Among 9 crystals that contain bismuth, we look for one whose minimum direct gap equals 0.210 eV within 0.050 eV. The unnamed code calculates the minimum direct gap at the r2SCAN+D3(BJ) level for one candidate at a time.

We already know the mean nearest-neighbour distance of each candidate from earlier calculations, listed here.

| candidate | mean nearest-neighbour distance (Å) |
|---|---|
| BiCl (C2/m) | 2.831 |
| Al2Bi2Te3S3 (Pm) | 2.619 |
| BiSbTe2S (R3m) | 2.961 |
| Bi5SbTe7Se2 (P3m1) | 3.043 |
| BiS2 (C2/m) | 2.434 |
| BiTeI (P6_3mc) | 3.118 |
| TaBiC2 (P6_3mc) | 2.116 |
| AgBiP2Se6 (R-3) | 2.325 |
| KHf2BiO6 (C2/m) | 2.082 |

Earlier results show a trend within crystals that contain bismuth. A larger mean nearest-neighbour distance mostly comes with a smaller minimum direct gap, which points to the next candidate.

The first calculation, for BiSbTe2S, returns a minimum direct gap of 0.354 eV. Too high. The next choice is Bi5SbTe7Se2, with a larger mean nearest-neighbour distance of 3.043 Å, and it returns 0.228 eV. That result matches the target within the tolerance, and this crystal is the one the search looks for.